Which of 15 mercury-doped crystals reaches a change in volume per atom of 1.23 %, within 0.20 %? To answer this, I computed the change in volume per atom of one candidate at a time with PET-OMat-S in UPET 0.3.1.

The distance to the site's neighbours of every candidate is known from earlier calculations and is given in the following table.

```
candidate,crystal structure,defect,mean distance to neighbours (Å)
LiH,rock salt,"Hg-doped, cell of 54 atoms",2.1167
Al3GaSb4,R3m,"Hg-doped, cell of 32 atoms",2.7842
AuPd,R-3m,"Hg-doped, cell of 32 atoms",2.8833
K2TaNbO6,Fm-3m,"Hg-doped, cell of 30 atoms",2.8750
In3TlN4,P3m1,"Hg-doped, cell of 32 atoms",2.3126
Cu3PSe4,Pmn2_1,"Hg-doped, cell of 32 atoms",2.7082
Al2GaInO6,Cm,"Hg-doped, cell of 30 atoms",2.3425
Al5Co2,P6_3/mmc,"Hg-doped, cell of 28 atoms",2.6926
Al2GaSb3,P3m1,"Hg-doped, cell of 24 atoms",2.7948
Al2GaN3,Cm,"Hg-doped, cell of 36 atoms",2.2292
InBi,zinc blende,"Hg-doped, cell of 32 atoms",2.9296
AlSb,zinc blende,"Hg-doped, cell of 54 atoms",2.7913
BAs,zinc blende,"Hg-doped, cell of 32 atoms",2.4587
GaSb,R3m,"Hg-doped, −1.5% biaxial strain in the (111) plane, cell of 32 atoms",2.7691
Al3GaIn2N6,P3m1,"Hg-doped, cell of 36 atoms",2.2888
```

Within mercury-doped crystals, earlier calculations show that the change in volume per atom mostly moves against the distance to the site's neighbours, such that a larger distance to the site's neighbours means a smaller change in volume per atom. The search followed this trend.

1. The first candidate was Hg-doped BAs, for which I obtained a change in volume per atom of 5.48 %.
2. The value exceeds the target. I therefore chose a candidate with a larger distance to the site's neighbours, namely Hg-doped InBi (2.9296 Å), and obtained -0.35 %.
3. A straight line through the last two results puts the target at a distance to the site's neighbours of about 2.8020 Å. Of the remaining candidates, Hg-doped Al2GaSb3 comes closest, at 2.7948 Å, and it gave 1.27 %.

This matches the target of 1.23 % within the tolerance, so the search ended here after three runs.